Tuning the density of Co3NiSi4 (R3) through the pressure

Which pressure puts the density of Co3NiSi4 (R3) at 6.88 g/cm³, allowing 0.01 g/cm³ either way? Runs with PBEsol in GPAW provide the answer. The calculations could be run only at 0, 1.5, 3 and 6 GPa.

At 1.5 GPa, the first calculation yields 6.76 g/cm³. So far the value is too low. Physics tells us that pressure raises the density. That points the search toward 6 GPa. The run there gives 6.88 g/cm³. That counts as a match for 6.88 g/cm³. The search stops after two runs.